Question: at which strain along [0001] under uniaxial stress does the volume per atom of Ti3AlC2 (P6_3/mmc) reach 12.549 Å³, within 0.020 Å³? I answer it with WC calculations in SIESTA 5.4.2. The settings available to me are -1.5, 0, +1.5 and +3 %, and no others.

At +1.5 % the first run gives 12.690 Å³.

The last result is too high, and stretching a crystal usually gives it more volume. I therefore chose 0 % as the next setting. Result: 12.557 Å³.

The result matches the target of 12.549 Å³ closely enough, so I end the search.